The target is an in-plane stress of -1.646 GPa for InSbTeSe2 (R3m), within 0.200 GPa. The corresponding biaxial strain in the (0001) plane is located by a sequence of PBE+D3(BJ) calculations in the unnamed code. Within the present scheme, calculations are possible exclusively at -2, -1, +1 and +2 %.

The search begins at +1 %, where the value is 0.782 GPa.

The current value is too high. It is known that more stretching needs more tensile stress. The search therefore moves to -2 %, which yields -1.756 GPa.

The result is within the tolerance, so the search is complete after two runs.